# Screening crystals of four elements for a target band gap

Which of 11 crystals of four elements has a band gap of 3.733 eV, to within 0.200 eV? To answer this, candidates are calculated one after another with DD-PBE0 in the unnamed code. The geometries were taken from an earlier relaxation with r2SCAN.

The following table gives the known mean atomic mass for every candidate.

| candidate | structure | mean atomic mass (u) |
|---|---|---|
| ZnAlSbSe | R3m | 73.3 |
| ZnBiAsSe | R3m | 107.1 |
| MgZn3Se2S2 | C2 | 55.3 |
| TiGeN2O | Cc | 32.9 |
| Ti3GeN4O2 | P1 | 30.4 |
| ZnAlPSe | R3m | 50.6 |
| Hf2SiGeO8 | I-4m2 | 48.8 |
| MgZnSeS | Cc | 50.2 |
| ZnInAsSe | R3m | 83.5 |
| TiGe3N4O2 | P1 | 35.4 |
| Mg3ZnSe2S2 | C2 | 45.0 |

For crystals of four elements, earlier results indicate that the band gap is mostly smaller where the mean atomic mass is higher. This trend is used to choose the next candidate.

The first candidate is ZnAlPSe, with a calculated band gap of 2.978 eV. As the result falls short of the target, the next candidate should have a lower mean atomic mass. Mg3ZnSe2S2, at 45.0 u, is chosen and yields 4.152 eV. According to a linear estimate based on the last two results, the target corresponds to a mean atomic mass of about 47.0 u. Hf2SiGeO8, at 48.8 u, is the closest candidate remaining and gives 7.728 eV. With Hf2SiGeO8, the result moves in the opposite direction to that suggested by the rule of thumb. The mean atomic mass is clearly not all that counts, and the search continues with the remaining candidates. Since the result is too high, the search moves to a higher mean atomic mass. The candidate MgZnSeS, whose mean atomic mass is 50.2 u, gives 3.741 eV. The search among the crystals is therefore complete, with this crystal meeting the target of 3.733 eV.